The pressure at which the band gap of AlGaIn2S6 (R3) comes to 0.960 eV, within 0.030 eV, is sought. Calculations were performed with PBE in Quantum ESPRESSO. No settings other than 0, 1, 2 and 4 GPa were considered in the calculations.

The first run, at 0 GPa, gives 0.675 eV. A value that was too low was obtained in the first run, which used one of the two extreme settings. The remaining candidates all lay on one side, and 2 GPa was taken next. The result was 0.854 eV. A straight line through the last two runs reaches the target at about 3.2 GPa. The nearest available setting is 4 GPa, which gives 1.019 eV. The closest result, 1.019 eV, was obtained with 4 GPa, but it lies outside the tolerance, as does the result for the other neighbouring setting. Of the two settings, 2 GPa and 4 GPa, neither reaches 0.960 eV, which lies between their results. Linear interpolation gives about 3.3 GPa.